**Finding the strain along [010] under uniaxial stress that gives Mg3Zn3Al4N8 (C2) a chosen band gap**

At which strain along [010] under uniaxial stress does the band gap of Mg3Zn3Al4N8 (C2) come to 3.19 eV, within 0.01 eV? This is answered with calculations using HSE06@PBE in GPAW 26.7.0. Before these calculations, the structures were relaxed with a different method, r2SCAN. At settings other than -3, -1.5, 0, +1.5 and +3 %, no runs could be done.

Starting at +3 % gives a value of 3.09 eV.
With the first run at the limit of the range and its value too low, only the settings on the far side were left to try. 0 % came next and gave 3.19 eV.
This is within the tolerance, so the search ended after two runs.